There are 11 crystals that contain ruthenium to choose from. We want a formation energy of -0.4908 eV/atom, with a tolerance of 0.0800 eV/atom. SIESTA computes one candidate at a time with PBE. We already know the mean atomic mass of every candidate. The table lists these values.

| candidate | structure | mean atomic mass (u) |
|---|---|---|
| Ni3RuSi2 | P-3m1 | 56 |
| AlCuPtRu2 | I4mm | 98 |
| Sr2RuS2O2 | I4/mmm | 53 |
| CoNiRu | P3m1 | 73 |
| Ni2Ru | antifluorite | 73 |
| VRuSi | half-Heusler | 60 |
| TiV4RuW2O20 | Pm | 37 |
| NiRu | P4/mmm | 80 |
| Al2CoRu | P4mm | 53 |
| Al2CuPtRu2 | P4/mmm | 86 |
| AlAgPtRu2 | I4mm | 106 |

For crystals that contain ruthenium, mean atomic masses and formation energies mostly rise together in earlier results. So a higher mean atomic mass points to a higher formation energy. The choice follows this rule. First candidate: Ni2Ru, with a formation energy of 0.8416 eV/atom. The value is too high. We choose TiV4RuW2O20, whose mean atomic mass is lower, at 37 u. It returns -2.1902 eV/atom. The last two results define a straight line. It reaches the target at a mean atomic mass of roughly 57 u. The nearest candidate left is Ni3RuSi2, at 56 u, which gives -0.4878 eV/atom. This matches the target of -0.4908 eV/atom. The crystal sought is found after three runs.